At which thickness of a film with (11-20) faces does the density of states near the Fermi level of ZrHfN2 (P-6m2) reach 0.54 states/eV per atom, within 0.01 states/eV per atom? Calculations with PBEsol in VASP 6.6.1 answer this. Runs could be performed at 4.7, 6.3, 7.9 and 9.4 Å and at no other settings.

A first calculation at 9.4 Å gives 0.51 states/eV per atom. With the first run placed at the extreme end of the range and its result too low, the search could only move in one direction. 7.9 Å was therefore tried next, giving 0.54 states/eV per atom. Since this is within the tolerance of the target value, the search was complete after two runs.